We looked for the shear strain between [0001] and [11-20] at which the mean nearest-neighbour distance of Zr6FeTe2 (P-62m) comes to 2.7621 Å, give or take 0.0020 Å. All runs were done with PBEsol in VASP. The available runs cover 0, +0.75, +1.5 and +2.25 %, and nothing in between or beyond.

Starting at 0 %, we get 2.7806 Å. An extreme setting was tried first. The value there is too high. Only one direction is left open. Setting +1.5 % is run next. It yields 2.7652 Å.

Right direction, too small a step. A run further along, at +2.25 %, comes out at 2.7576 Å. This search has no setting that works. The target of 2.7621 Å sits between the results for +1.5 % and +2.25 %, which are next to each other among the available settings, and neither is close enough. Of the two, +1.5 % comes nearest with 2.7652 Å. A linear interpolation gives about +1.81 % for the target.